## Selecting from crystals that contain scandium by band gap

vdW-DF-cx calculations in VASP, one candidate at a time, are used to find which of 9 crystals that contain scandium reaches a band gap of 4.180 eV within 0.200 eV. The underlying crystal structures were obtained by relaxation with PBEsol.

Known values of mean atomic mass for all candidates are given below.

<table>
<tr><th>candidate</th><th>structure</th><th>mean atomic mass (u)</th></tr>
<tr><td>Sc2V2NiCu</td><td>P4/mmm</td><td>52</td></tr>
<tr><td>ScTaO4</td><td>P2/c</td><td>48</td></tr>
<tr><td>ScInN2</td><td>P4/mmm</td><td>47</td></tr>
<tr><td>Sc2GeTe3Se</td><td>Imm2</td><td>89</td></tr>
<tr><td>YScO3</td><td>P6_3/mmc</td><td>36</td></tr>
<tr><td>Sc2O3</td><td>R-3c</td><td>28</td></tr>
<tr><td>Sc2V2CoCu</td><td>P4/mmm</td><td>52</td></tr>
<tr><td>ScNbMo2</td><td>P2/m</td><td>82</td></tr>
<tr><td>Sc4InN5</td><td>R-3m</td><td>36</td></tr>
</table>

Earlier results show that crystals that contain scandium with a higher mean atomic mass mostly have a smaller band gap. The selection follows this trend.

1. The calculation begins with YScO3 and yields 3.323 eV.
2. The result falls short of the target. Next is Sc2O3, with a lower mean atomic mass of 28 u, which yields 4.228 eV.

The search stops here: this is the crystal sought.